Identifying a crystal with a prescribed mean nearest-neighbour distance among crystals that contain magnesium

The goal was to identify which of 14 crystals that contain magnesium has a mean nearest-neighbour distance of 2.38 Å to within 0.04 Å. For this purpose, the mean nearest-neighbour distance was calculated with PBE+D3(BJ) in CP2K, one candidate after another.

As a guide to the search, the table below lists the mean atomic mass of each candidate, which is already known.

| candidate | mean atomic mass (u) |
|---|---|
| Mg2As2O7 (C2/m) | 28 |
| NaMgHCl2 (P2/m) | 24 |
| MgS (zinc blende) | 28 |
| Lu2MgS4 (spinel) | 72 |
| Mg2GeSnO4 (Pm) | 38 |
| MgSiN2 (Pna2_1) | 20 |
| MgZn2Cd2S5 (R3m) | 54 |
| Mg2SnTe3 (Immm) | 92 |
| MgGeN2 (Pna2_1) | 31 |
| MgZnTe2 (P-4m2) | 86 |
| MgO (rock salt) | 20 |
| MgInTe2I (P2/m) | 104 |
| MgZn3Cd3Se7 (R3m) | 79 |
| Mg2Zn3O5 (I-4m2) | 32 |

For crystals that contain magnesium, a higher mean atomic mass has mostly been found alongside a larger mean nearest-neighbour distance in earlier results, which informed the order in which candidates were examined.

The initial calculation, for Mg2Zn3O5, gives 1.99 Å. This is below the target, so we turned to a crystal with a higher mean atomic mass, namely MgZn2Cd2S5 (54 u), which gives 2.41 Å. Its value matches the target of 2.38 Å within the tolerance, so this is the crystal that was sought.